**Screening crystals of space group Amm2 that contain silicon for a target density**

The search is for a crystal among 11 crystals of space group Amm2 that contain silicon whose density is 5.354 g/cm³ within 0.200 g/cm³. Calculations with r2SCAN in VASP are done for one candidate at a time. Values of mean atomic mass are known in advance for all candidates and are shown below.

```
candidate	mean atomic mass (u)
Zr2HfTiSi8	52.79
ZrTiVSi3	45.71
W4Si7Ge	83.72
MgSiSnO5	31.39
TiVSi4	35.19
TiPtSi4	59.21
Zr3Ru2MoSi3	72.89
Si22SnC	31.19
Pd2Ir3RuSi3	108.31
Ti2VSi3	38.49
ZrTi2TaSi8	49.38
```

Previous results on crystals of space group Amm2 that contain silicon were used as a guide. For these, a higher mean atomic mass has mostly been accompanied by a higher density. For Pd2Ir3RuSi3, taken as the first candidate, 12.700 g/cm³ is obtained. As the result is above the target, ZrTiVSi3 was chosen next for its lower mean atomic mass (45.71 u). This gives 4.894 g/cm³. From a straight line through the two most recent results, a mean atomic mass of about 49.40 u is expected to meet the target. ZrTi2TaSi8, with 49.38 u, is nearest among those left and yields 5.484 g/cm³. This is therefore the crystal that was being looked for, with the target of 5.354 g/cm³ met within tolerance.